**Matching a wanted Debye temperature within a set of crystals with the antifluorite structure**

The search covered 12 crystals with the antifluorite structure, and the aim was a Debye temperature of 148 K, within 20 K. The Debye temperature was obtained for each candidate in turn with LDA in CP2K. The table below lists the mean atomic mass of the candidates, which was known before the search began.

<table>
<tr><th>candidate</th><th>mean atomic mass (u)</th></tr>
<tr><td>Ca2Sn</td><td>66.3</td></tr>
<tr><td>Cd2Ge</td><td>99.1</td></tr>
<tr><td>K2Te</td><td>68.6</td></tr>
<tr><td>Ca2Ge</td><td>50.9</td></tr>
<tr><td>Zn2Ge</td><td>67.8</td></tr>
<tr><td>Ca2Si</td><td>36.1</td></tr>
<tr><td>Cs2Te</td><td>131.1</td></tr>
<tr><td>Al2Co</td><td>37.6</td></tr>
<tr><td>Na2Te</td><td>57.9</td></tr>
<tr><td>Al2Ni</td><td>37.6</td></tr>
<tr><td>Rb2Te</td><td>99.5</td></tr>
<tr><td>Mg2Si</td><td>25.6</td></tr>
</table>

Earlier results for crystals with the antifluorite structure had shown that those with a higher mean atomic mass mostly had a lower Debye temperature, and this guided the choice.

A first calculation, for Mg2Si, gave a Debye temperature of 585 K.

Too high a value led to Rb2Te, whose mean atomic mass of 99.5 u was higher. The calculation gave 118 K.

A linear estimate from the last two results placed the target near a mean atomic mass of 94.8 u. The closest remaining candidate was Cd2Ge, with 99.1 u, which gave 148 K.

This crystal matched the target, and the search was complete after three runs.